Which of 10 crystals that contain iridium has a density of 18.3 g/cm³, within 0.2 g/cm³? The density is calculated with PBEsol in VASP, one candidate at a time. Known mean atomic masses of the candidates:

```json
[
  {"candidate": "Ni2IrSi6 (I4/mmm)", "mean atomic mass (u)": 53},
  {"candidate": "Al3RhIr2 (P4/mmm)", "mean atomic mass (u)": 95},
  {"candidate": "Al3CuIrMo3 (P3m1)", "mean atomic mass (u)": 78},
  {"candidate": "BaSrIrO4 (I4mm)", "mean atomic mass (u)": 69},
  {"candidate": "Pd2Ir3RuSi3 (Amm2)", "mean atomic mass (u)": 108},
  {"candidate": "Al5Cu4Ir3 (Cmm2)", "mean atomic mass (u)": 80},
  {"candidate": "HfIr (P4/mmm)", "mean atomic mass (u)": 185},
  {"candidate": "LaIr3SiGe (P6_3/mmc)", "mean atomic mass (u)": 136},
  {"candidate": "CoIrSi2Ge2 (R-3m)", "mean atomic mass (u)": 75},
  {"candidate": "BaTiIr6Si4 (P6/mmm)", "mean atomic mass (u)": 121}
]
```

Among crystals that contain iridium, earlier results show a common trend: the higher the mean atomic mass, the higher the density, in most cases. This trend directs the search.

The first candidate is BaSrIrO4. Its density comes out as 7.9 g/cm³.

This is too low, so a crystal with a higher mean atomic mass is taken next: HfIr, with 185 u. It gives 18.2 g/cm³.

This crystal is the one sought, and the search ends.